Which of 15 crystals that contain aluminium has an effective electron mass of 0.12 mₑ, within 0.02 mₑ? The effective electron mass is calculated for one candidate at a time with PBEsol in VASP.

Earlier calculations give the following band gaps for the candidates.

```
candidate       structure  band gap (eV)
NaMg2AlSe4          I-42m            2.4
Y2Al5InN8            R-3m            0.8
AlGa2In2AsP4           Cm            1.0
Al2Ga4As5P             P1            1.0
Al3GaSb4               Cc            0.7
Mg6ScAl2GaO12          Pm            3.2
MgHfAl2O6           I-42m            2.9
AlIn3Cd2O8           R-3m            1.2
LuSc2AlO6           P-6m2            3.4
Y2AlIn3N6            Amm2            0.6
La3Sc2Al2BiO12        P-4            3.0
AlGa2In2As2P3          Cm            0.8
AlGa9In2N12            Cm            1.5
Al10Sb3As2P5           Pm            0.6
Al4Sb3As            P-43m            0.7
```

For crystals that contain aluminium, earlier results indicate that the effective electron mass mostly rises with the band gap: a larger band gap usually means a larger effective electron mass. This informs the selection.

Starting with La3Sc2Al2BiO12, the result is 0.65 mₑ. Too high, so the search turns to a smaller band gap, choosing Y2AlIn3N6 (0.6 eV), which gives 0.12 mₑ. This crystal meets the criterion, and the search concludes after two runs.